The question for LaSe (rock salt) is which biaxial strain in the (001) plane gives a density of 6.58 g/cm³ within 0.01 g/cm³. Runs with PBEsol in the unnamed code settle it. The setting can take the values 0, +0.5, +1 and +1.5 %, and runs at intermediate settings are not possible.

A first run at 0 % yields 6.64 g/cm³. The value so far is too high. Since stretching a crystal usually lowers its density, the next run moves to +0.5 %. It gives 6.58 g/cm³. With this, the target is met and the search is complete.